Which of 10 point defects in crystals that contain germanium has a change in volume per atom of -2.322 %, within 0.100 %? To find out, the change in volume per atom is calculated with rVV10 in the unnamed plane-wave code for one candidate at a time. The following table gives the distance to the site's neighbours for each candidate. All values come from earlier calculations.

```
candidate    crystal structure                      defect  mean distance to neighbours (Å)
Ge3I5Br                   P3m1                    16.7% In                           3.1584
Ge2Sb2Te5                P-3m1  In-doped, cell of 36 atoms                           3.1337
Ga2GeSb2Te7               P3m1  Pb-doped, cell of 48 atoms                           3.1807
Ge4TeSeS2                   Pm                     12.5% N                           1.9613
InGe2SbTe5                P3m1   B-doped, cell of 36 atoms                           2.2259
Sc2Ge2Te5                P-3m1  Ga-doped, cell of 36 atoms                           3.0627
GeSnO2                  P4/nmm   N-doped, cell of 32 atoms                           2.0532
GeBiSb3Se7                P3m1  Ti-doped, cell of 48 atoms                           2.6953
Ge3Sb2Se6                  R3m                      25% Si                           2.7753
GeSb2Te2Se2                R3m  Pb-doped, cell of 28 atoms                           3.0593
```

Among point defects in crystals that contain germanium, a larger distance to the site's neighbours mostly goes with a larger change in volume per atom, as earlier results show. This tells us which candidates to try first.

Starting with Ge3I5Br with 16.7% In, we obtain a change in volume per atom of 0.981 %.

The result lies above the target, and we therefore turn to a crystal with a smaller distance to the site's neighbours: N-doped GeSnO2, whose distance to the site's neighbours is 2.0532 Å. It gives -0.989 %.

Too high. Following the rule of thumb, we move to a smaller distance to the site's neighbours and calculate Ge4TeSeS2 with 12.5% N (1.9613 Å), which gives -2.302 %.

The result agrees with the target within the tolerance, so the search ends with this crystal.